ZnO (rock salt): adjusting share of Zn replaced by Mg to reach a chosen band gap

At which share of Zn replaced by Mg does ZnO (rock salt) have a band gap of 4.40 eV, within 0.20 eV? We answer this question with PBEsol calculations in SIESTA 5.4.2. For this question, the available settings are 0, 25, 50, 75 and 100 %, and we cannot compute any values in between.

We begin with a run at 25 %, which gives 1.26 eV. This is too low, and one run does not show which way to move, so we make a second run at 50 %. It gives 1.65 eV. The last change helps but falls short, so the next run goes further, to 100 %. It yields 4.44 eV. This lies within the tolerance of the target, so the search ends after three runs.